Let me now determine at which strain along [001] under uniaxial stress the volume per atom of MnAl4Au (I422) equals 16.127 Å³ to within 0.009 Å³. I calculate it with MACE-MPA-0, running MACE. I can only run the calculation at -0.75, 0, +0.75 and +1.5 %, so I will restrict the search to these settings.

I begin at 0 %, which gives 16.187 Å³. The value so far is too high. Since stretching a crystal usually gives it more volume, I move to -0.75 %, which gives 16.128 Å³. That is within the tolerance, so I stop here.